Goal: among 10 crystals of space group P6_3/mmc, one with a Young's modulus of 1073 GPa, within 10 GPa. Candidates run one by one with PET-OMAD-S in UPET 0.3.1.

Each candidate already has a calculated mean nearest-neighbour distance, listed below.

| candidate | mean nearest-neighbour distance (Å) |
|---|---|
| SrAuSb | 2.9530 |
| Ag3As | 2.6346 |
| C | 1.5352 |
| Mg2HgPt | 2.6933 |
| NaNbO2 | 2.1867 |
| AlInSe3 | 2.5528 |
| Ta2PC | 2.2932 |
| Nb2SiAs | 2.5360 |
| LiNbS2 | 2.4905 |
| HfAlPd2 | 2.6282 |

The choice is guided by earlier results for crystals of space group P6_3/mmc: where the mean nearest-neighbour distance is larger, the Young's modulus is mostly lower.

Run 1 is SrAuSb, with Young's modulus at 77 GPa.

That is too low, so the next candidate has a smaller mean nearest-neighbour distance: C, with 1.5352 Å. It gives 1067 GPa.

This crystal lies within tolerance of the target, and the search is complete.